### Hunting for a particular formation energy among crystals of space group Pnma that contain germanium

Calculations with PBE+U in VASP 6.6.1, made one candidate at a time, are used to find which of 11 crystals of space group Pnma that contain germanium reaches a formation energy of -0.70 eV/atom, within 0.07 eV/atom. Earlier calculations already give the volume per atom of each candidate, as the table below shows.

| candidate | volume per atom (Å³) |
|---|---|
| MgCoGeO4 | 11.30 |
| ZnNiGeO4 | 11.29 |
| SrCoGeO4 | 14.52 |
| EuAl2Ge | 22.46 |
| EuMgGe | 25.38 |
| GdNiGe | 18.35 |
| CaCoGeO4 | 13.26 |
| Gd3CoGe2 | 23.20 |
| CaEuGe | 30.29 |
| Nd2EuFeGe2 | 25.93 |
| NaGdGeO4 | 14.75 |

For crystals of space group Pnma that contain germanium, past results indicate that the volume per atom and the formation energy tend to rise together. A larger volume per atom therefore points to a higher formation energy, which informs the next choice.

First up is Nd2EuFeGe2: its formation energy comes out at -0.50 eV/atom.

Too high, so we turn to a smaller volume per atom, choosing Gd3CoGe2 (23.20 Å³), which gives -0.68 eV/atom.

That settles it: this is the crystal that meets the target of -0.70 eV/atom.